Locating a desired value of density among crystals that contain molybdenum

Among 12 crystals that contain molybdenum, a crystal with a density of 6.09 g/cm³, within 0.30 g/cm³, was sought by calculating the density of one candidate after another with r2SCAN in the unnamed plane-wave code. The candidates are listed below together with their known mean atomic masses.

```
candidate  structure  mean atomic mass (u)
WMo           P2_1/m                 139.9
HfMo       CsCl type                 137.2
TiMo2         I4/mmm                  79.9
TaNbMo2         P2/m                 116.4
CsScWMoO8       P3m1                  48.8
VMoGe3As          Cm                  73.3
WMoSiC          P3m1                  80.0
Al4CuMo       I4/mmm                  44.6
ZrTiMo2N4       P3m1                  48.4
TiMo7         P4/mmm                  89.9
ZrMo       CsCl type                  93.6
TiMoSi          P3m1                  57.3
```

The choice was guided by earlier results for crystals that contain molybdenum, in which a higher mean atomic mass usually accompanied a higher density.

A calculation for WMoSiC, the first candidate, yields 10.61 g/cm³. The value being too high, the search turns to Al4CuMo, which has a lower mean atomic mass (44.6 u). Its calculated value is 4.23 g/cm³. A straight line through the last two results puts the target at a mean atomic mass of about 54.9 u. Of the remaining candidates, TiMoSi comes closest with 57.3 u, and it gives 5.97 g/cm³. This crystal is therefore the one that was sought, and the search ended there.